At what strain along [001] under uniaxial stress does Cs2SrV4O12 (P4/mmm) reach a volume per atom of 18.339 Å³, to within 0.030 Å³? I run PBEsol calculations in VASP to answer that. The available runs cover -3, -1.5, 0, +1.5 and +3 %, with nothing in between.

The first run, at +3 %, gives 18.613 Å³. At this point the result is too high, and stretching a crystal usually gives it more volume. That points to 0 %, and the run there gives 18.336 Å³. It falls within the tolerance, which ends the search after two runs. Interpolating between the results, I estimate exactly 18.339 Å³ at about +0.03 %.